The question was at which pressure the lattice parameter b of TaAlO4 (Cmmm) came to 6.459 Å, within 0.006 Å. This was answered by PBEsol calculations in SIESTA. We could run the calculations at 0, 3, 6 and 9 GPa, and at no other settings.

Started at 0 GPa. Result: 6.502 Å. Since the value was too high and pressure usually shortens the lattice parameters, the setting was moved to 6 GPa. That run gave 6.422 Å. A straight line through the last two runs reached the target at about 3.2 GPa. The nearest available setting was 3 GPa, which gave 6.460 Å. This result was close enough to the target of 6.459 Å, within the tolerance, and the search was finished.